## Finding a crystal with a set maximum gap near the Fermi level among point defects in crystals that contain chlorine

We search 12 point defects in crystals that contain chlorine for a maximum gap near the Fermi level of 1.906 eV, within 0.100 eV, running PBEsol in VASP 6.6.1 for one candidate at a time.

The candidates and their change in volume per atom, as found in earlier calculations, are these:

| candidate | crystal structure | defect | change in volume (%) |
|---|---|---|---|
| CsRbSCl6 | F-43m | V-doped, cell of 36 atoms | -0.146 |
| Ba2PCl | R-3m | S-doped, cell of 28 atoms | -0.692 |
| PbCl2 | Pnma | Au-doped, cell of 24 atoms | 0.216 |
| BaClF | P4/nmm | I-doped, cell of 24 atoms | 3.322 |
| CsCl | CsCl type | I-doped, cell of 32 atoms | 2.632 |
| YClO | P4/nmm | S-doped, −1.5% biaxial strain in the (001) plane, cell of 24 atoms | 0.610 |
| Li3ClO | Pm-3m | N-doped, cell of 40 atoms | 1.381 |
| Na3ClO | Pm-3m | Se-doped, cell of 40 atoms | 0.506 |
| Cs3Sb2Cl9 | P321 | Bi-doped, cell of 28 atoms | 0.948 |
| Na2HCl | R-3m | S-doped, −0.8% biaxial strain in the (0001) plane, cell of 28 atoms | 0.767 |
| LiAgCl2 | R-3m | Mg-doped, cell of 28 atoms | 1.403 |
| Sr2NCl | R-3m | O-doped, +1% biaxial strain in the (0001) plane, cell of 28 atoms | -0.999 |

The choice is guided by earlier results for point defects in crystals that contain chlorine, where a larger change in volume per atom mostly went along with a larger maximum gap near the Fermi level.

The calculation for Se-doped Na3ClO, our first candidate, gives a maximum gap near the Fermi level of 2.105 eV.

The value is above the target. A smaller change in volume per atom is therefore sought, and Au-doped PbCl2 (0.216 %) is calculated next, giving 1.946 eV.

This is the crystal we were looking for, so the search ends here.